This search runs through 8 films that contain oxygen one at a time, calculating the ionisation energy with PW91 in GPAW, until one gives 6.80 eV within 0.09 eV. The structures used here come from a prior relaxation with PBEsol.

Previous calculations provide the following band gap for the candidates.

```
candidate      crystal structure                   film  band gap (eV)
HfTiO4(110)               I4_1md                  9.4 Å           2.87
BaSrO2(110)               P4/mmm                 10.7 Å           1.90
LiNbO3(0001)                 R-3                 18.9 Å           3.82
Li2HIO(001)                 Pnma                  6.5 Å           3.95
InCuO2(11-20)                R3m                  3.4 Å           0.86
Nb2O5(010)                  Pmmn                 12.9 Å           1.06
HfO2(101)                      –  9 Å, O at the surface           4.26
Ti2SO3(001)                    –  9 Å, S at the surface           2.00
```

Earlier results for films that contain oxygen show that those with a larger band gap mostly have a higher ionisation energy. This guides the choice of candidates. The first candidate is Nb2O5(010). Its ionisation energy comes out as 5.85 eV. This is too low, so the next candidate has a larger band gap: BaSrO2(110), with 1.90 eV. It gives 3.06 eV. The result for BaSrO2(110) moved away from the target, against the rule of thumb. The band gap alone does not decide the outcome. The search continues. Since the value is below the target, the search moves to a larger band gap. HfO2(101), at 4.26 eV, yields 6.80 eV. This crystal is the one sought, and the search stops after three runs.